LiInBi8Te14 (P2/m): lattice parameter c as a function of share of Bi replaced by Sb

The question addressed was at what share of Bi replaced by Sb the lattice parameter c of LiInBi8Te14 (P2/m) would be 23.17 Å, with a tolerance of 0.01 Å. It was answered by a series of LDA calculations in SIESTA. The calculations were restricted to 0, 12.5, 50 and 87.5 %, and no other settings were available.

At 12.5 %, the initial calculation yielded 23.12 Å. This was lower than the target. A single result did not show in which direction to move, so the calculation was repeated at 50 %, which gave 23.04 Å. As the last step led away from the target, the next calculation was carried out at 0 %, yielding 23.17 Å. As this was within the tolerance, the search stopped at that point.